The aim here is to find the strain along [1-100] under uniaxial stress at which NbB2 (P6/mmm) has a volume per atom of 9.406 Å³ to within 0.004 Å³. We address this with PET-OMat-S in UPET 0.3.1. Runs are available at 0, +0.5, +1 and +1.5 % and at no other settings.

At 0 %, the starting point, the result is 9.353 Å³.

The value so far is too low. Since stretching a crystal usually gives it more volume, the next run moved to +1 %, which gave 9.407 Å³. This meets the target of 9.406 Å³ within the tolerance, which concludes the search.